### A target bulk modulus among crystals that contain palladium

This entry looks for a bulk modulus of 155.3 GPa, to within 2.0 GPa, among 10 crystals that contain palladium, calculating one candidate at a time with PET-OMat-S in UPET 0.3.1. Previous calculations give these formation energies for the candidates.

| candidate | formation energy (eV/atom) |
|---|---|
| Ti6PdPt (P4/mmm) | -0.3928 |
| AlFeCo3Pd3 (P-4m2) | -0.1545 |
| CoNi4Pd2Pt (P4mm) | -0.0004 |
| Pd7W (Fm-3m) | -0.0187 |
| PdMoGe2 (P2_1) | -0.2012 |
| InAgAuPd (P3m1) | -0.1123 |
| Pd2RuMo3Si3 (P3m1) | 0.0568 |
| MnFe3Pd2Pt2 (P4mm) | -0.1709 |
| FePd6Sb (P4/mmm) | -0.2417 |
| Fe2NiPdPt2 (Cm) | -0.1654 |

Among crystals that contain palladium, a higher formation energy has mostly gone with a higher bulk modulus in earlier results, so the choice is made with that in mind.

For Fe2NiPdPt2, the first candidate, the calculated bulk modulus is 159.6 GPa. The result lies above the target, so the search moves to a lower formation energy. MnFe3Pd2Pt2, at -0.1709 eV/atom, gives 155.4 GPa. Close enough to 155.3 GPa. This crystal is the one, found after two runs.